Number of layers as a handle on the minimum direct gap of GaSe (P-6m2)

Task: find the number of layers at which the minimum direct gap of GaSe (P-6m2) reaches 0.968 eV, within 0.060 eV. Each trial is an LDA calculation in SIESTA. Structures were not relaxed with the method used here but earlier, with PBE+D3(BJ). The settings that can be run are 1, 2, 3 and 4 layers, and nothing in between.

At 1 layer, the first run gives 2.086 eV. Since the starting setting was an extreme one and its result came out too high, the search can only move in one direction. Trying 2 layers gives 1.430 eV. The last step went the right way but not far enough, so the next run is at 3 layers. It gives 1.138 eV. Since the last step did not go far enough, we continue to 4 layers and get 0.981 eV. The target of 0.968 eV is now met within the tolerance, and the search is complete.